**Finding the pressure that gives CuSbI2Cl2 (P3m1) a chosen volume per atom**

This section follows a search for the pressure at which the volume per atom of CuSbI2Cl2 (P3m1) equals 26.051 Å³ within 0.100 Å³, using PBE+D3(BJ) in GPAW. The calculations can only be run at the following settings: 0, 1, 2 and 3 GPa.

The search begins at 0 GPa, where the value is 27.827 Å³. As pressure lowers the volume per atom, and the present value is too high, the search moves towards 1 GPa. With this setting we obtain 26.875 Å³. The linear estimate from the last two runs is about 1.9 GPa. The nearest available setting is 2 GPa, and there the value is 26.098 Å³. The result therefore meets the target of 26.051 Å³ within the tolerance, and we end the search.